## Finding the biaxial strain in the (0001) plane at which HfTiSi2C4 (P3m1) reaches the wanted minimum direct gap

I wanted to find the biaxial strain in the (0001) plane at which HfTiSi2C4 (P3m1) has a minimum direct gap of 1.110 eV (tolerance 0.009 eV), so I ran FLEUR with PBE at several settings. Runs are possible only at -3, -1.5, 0, +1.5 and +3 %.

My first run, at 0 %, gave 1.066 eV. This was too low. To see which way the value moves, I ran +3 % as well and got 1.165 eV. Following a straight line through the last two results, I expected the target near +1.3 %. So I tried +1.5 %, the nearest setting, and got 1.115 eV. This meets the target of 1.110 eV within the tolerance, and I ended the search after three runs.